Finding the share of S replaced by Se that gives CaS (rock salt) a chosen maximum zone-centre vibration frequency

Problem: find the share of S replaced by Se for which the calculated maximum zone-centre vibration frequency of CaS (rock salt) lies within 3.00 cm⁻¹ of 247.98 cm⁻¹. Method: PBEsol, in VASP. Only the following settings are available for runs: 0, 25, 50, 75 and 100 %.

We begin at 50 % and obtain 224.49 cm⁻¹. Too low, but a single point says nothing about the slope. We therefore run at 25 %, which gives 237.25 cm⁻¹. If the value changes linearly, the target lies at about 4 %. So we take 0 %, the nearest setting, and find 254.50 cm⁻¹. Between 0 % and 25 %, which are adjacent settings, the result crosses the target of 247.98 cm⁻¹. Neither of them is within the tolerance, however. Of the two, 0 % comes closest with 254.50 cm⁻¹. Drawing a straight line between the two results, we would expect the target at about 9 %.